The question here is at which biaxial strain in the (0001) plane the strain normal to the plane of Rh3Pb2S2 (R-3m) reaches -0.625 %, within 0.100 %. We answer it with calculations using PBEsol in VASP. Keep in mind that runs exist for -1.6, -0.8, +0.8 and +1.6 % only.

Starting at -0.8 %, we obtain 0.645 %. Given that the value is too high and that a crystal that is stretched in a plane usually gets thinner across it, the appropriate next setting is +0.8 %. It yields -0.623 %. This is within the tolerance, so the search stops here.